The target is a lattice parameter c of 7.9569 Å for Ta5NbRu6 (C2/m), with a tolerance of 0.0030 Å. We vary the pressure and calculate each setting with PET-OMAD-S in UPET. We can run the calculation at 0, 2, 4 and 6 GPa, and at no other setting.

We start at 0 GPa and obtain 7.9938 Å.

The result so far is too high, and pressure usually shortens the lattice parameters. On that basis the search continues with 4 GPa, which returns 7.9575 Å. The result lies within the tolerance, which completes the search after two runs.